# Lattice parameter a of GaAlP2 (Cm) as a function of share of P replaced by Sb

At which share of P replaced by Sb does the lattice parameter a of GaAlP2 (Cm) come to 14.12 Å, within 0.08 Å? Calculations with PBEsol in VASP 6.6.1 are used to answer this. Only the following settings can be computed: 0, 33.3, 50, 83.3 and 100 %.

The first run, at 50 %, gives 13.58 Å. This is below the target, and one run does not show which direction raises it, so a second run is made at 33.3 %. It gives 13.29 Å. The last two runs define a straight line that meets the target at about 81 %. Running at the nearest available setting, 83.3 %, gives 14.11 Å. This run is within the tolerance. No further settings are tried.

The table below lists all runs described above in the order they were performed.

| share replaced (%) | a (Å) |
|---|---|
| 50 | 13.58 |
| 33.3 | 13.29 |
| 83.3 | 14.11 |